The effective electron mass of crystals that contain tin: a screening study

The search covers 14 crystals that contain tin, with a target effective electron mass of 0.46 mₑ and a tolerance of 0.01 mₑ. The effective electron mass of one candidate at a time is calculated with vdW-DF-cx in SIESTA.

For each candidate, the minimum direct gap from previous calculations is given in the table below.

```
candidate          minimum direct gap (eV)
ZnCdSnO4 (Pmma)                       0.42
ZnSnO2 (P2_1/m)                       1.79
Sn4Se3S (Pm)                          0.65
SiSn3O8 (R-3)                         0.82
MgSnO2 (P4mm)                         1.81
SnCl4 (P2/c)                          1.97
Li2ZnSnS4 (I-4)                       2.06
GeSnS4 (P-3m1)                        1.02
SnSiO4 (Cmmm)                         1.53
ZrSnPb2O6 (I4mm)                      2.61
SnO2 (I4/m)                           1.58
SnF4 (C2/c)                           2.08
Zn4Si2GeSnN8 (P1)                     1.94
MgSnN2 (I-42d)                        1.00
```

Among crystals that contain tin, those with a larger minimum direct gap have mostly had a larger effective electron mass in earlier results, and the search uses this as a guide.

The calculation for SiSn3O8, chosen first, gives an effective electron mass of 0.13 mₑ.

The result is too low. The next candidate, SnCl4, has a larger minimum direct gap (1.97 eV) and gives 0.77 mₑ.

A linear estimate based on the last two results points to a minimum direct gap of about 1.41 eV, and SnSiO4, the nearest remaining candidate at 1.53 eV, yields 0.24 mₑ.

A straight line through the last two results puts the target at a minimum direct gap of about 1.71 eV. Of the remaining candidates, ZnSnO2 comes nearest (1.79 eV) and gives 0.46 mₑ.

The search ends here, since this crystal meets the target within the tolerance.